Which of 15 films that contain arsenic has an electron affinity of 3.555 eV, within 0.050 eV? To find out, the electron affinity was calculated for one candidate after another with PBEsol in GPAW 26.7.0. The geometries come from an earlier relaxation with r2SCAN.

The band gap of each candidate is already known from earlier calculations and is listed in the table below.

| candidate | crystal structure | film | band gap (eV) |
|---|---|---|---|
| GaIn2SbAs2(010) | Imm2 | 12.9 Å | 0.563 |
| Al2Ga2AsP3(010) | Cm | 5.9 Å | 0.420 |
| TiRhAs(110) | half-Heusler | 8.2 Å | 0.153 |
| AlIn2Sb2As(010) | Imm2 | 19.8 Å | 0.279 |
| Al2InBi2As(010) | Cm | 4.5 Å | 1.297 |
| Ga3In2As5(010) | Cm | 6.2 Å | 0.359 |
| GaAs(110) | zinc blende | 6.1 Å | 0.276 |
| Ga6As5P(010) | Cm | 17.9 Å | 0.889 |
| Ga2AsN(11-20) | P3m1 | 7.1 Å | 0.658 |
| In2AsN(100) | Pmn2_1 | 3.9 Å | 1.716 |
| AlInAsP(11-20) | P3m1 | 4.1 Å | 2.011 |
| GaAlAs2(100) | Pmn2_1 | 4.0 Å | 1.816 |
| PtSbAs(001) | P2_13 | 6.2 Å | 0.304 |
| Ga2In2SbAs3(010) | Cm | 8.4 Å | 0.992 |
| BeSiAs2(110) | I-42d | 7.5 Å | 0.558 |

In earlier results for films that contain arsenic, the band gap and the electron affinity mostly move in opposite directions, with a larger band gap going with a smaller electron affinity, and this guided the choice.

I began with BeSiAs2(110), which gives 4.616 eV.

As this is too high, a crystal with a larger band gap was needed, and GaAlAs2(100), at 1.816 eV, gives 3.570 eV.

The result is within the tolerance of the target, which means this is the crystal being looked for. The search took two runs.